The question here is which of 11 crystals of space group C2/m has a minimum direct gap of 6.6 eV, within 0.1 eV. We calculate the minimum direct gap for one candidate at a time, using r2SCAN in VASP. Before these calculations, the structures were relaxed with a different method, PBEsol. Below are the candidates together with their known mean atomic mass.

| candidate | mean atomic mass (u) |
|---|---|
| Li4BrCl3 | 26.75 |
| Pb2TeS | 143.51 |
| MgZn6O7 | 37.76 |
| InSbOF5 | 43.45 |
| GaAlN2 | 31.18 |
| NaTlSb2S4 | 74.89 |
| Sr2ZnTeO6 | 46.42 |
| LiCo2AuO4 | 48.22 |
| NaTlSb2Se4 | 98.35 |
| NaTlSb2Te4 | 122.66 |
| WGe2O5 | 51.14 |

In crystals of space group C2/m, as earlier results show, the minimum direct gap mostly decreases as the mean atomic mass becomes higher. This served as our guide in the search.

The first candidate is Sr2ZnTeO6, and its minimum direct gap comes out as 2.4 eV.

The last result falls short, so we go to Li4BrCl3, where the mean atomic mass is lower (26.75 u). The calculation gives 6.6 eV.

This is within the tolerance of the target value, so this crystal is the one we wanted and no further candidates need to be checked.